### Adjustment of pressure to set the change in volume per atom of YPtSb (half-Heusler)

Sought: the pressure that gives YPtSb (half-Heusler) a change in volume per atom of -1.489 % ± 0.080 %. Method: PBEsol. Program: Quantum ESPRESSO 7.5. Calculations are available only at 0.5, 1, 1.5 and 2 GPa.

Run 1: 2 GPa, result -1.713 %.
Run 1 was placed at a boundary setting and returned a value below the target. All remaining candidates lie on one side of it. The next run, at 1 GPa, returned -0.876 %.
A straight line through the last two results puts the target near 1.73 GPa. At 1.5 GPa, the nearest setting available, the value is -1.300 %.
The search ends without a match. Settings 1.5 GPa and 2 GPa are neighbours and their results enclose -1.489 %, yet both fall outside the tolerance. Closest: 1.5 GPa, -1.300 %. Interpolated setting for the target: about 1.73 GPa.